To find the pressure at which ZrHfO4 (P4/mmm) has a volume per atom of 10.92 Å³ (within 0.02 Å³), I ran a series of PBE calculations in VASP. It should be said that the calculations are restricted to 0, 2, 4 and 8 GPa.

At 8 GPa, the calculation gives 10.69 Å³. Because pressure lowers the volume per atom, and the current value is too low, the appropriate next step is 2 GPa. The run there gives 10.93 Å³. This agrees with 10.92 Å³ within the tolerance, so no further runs are needed.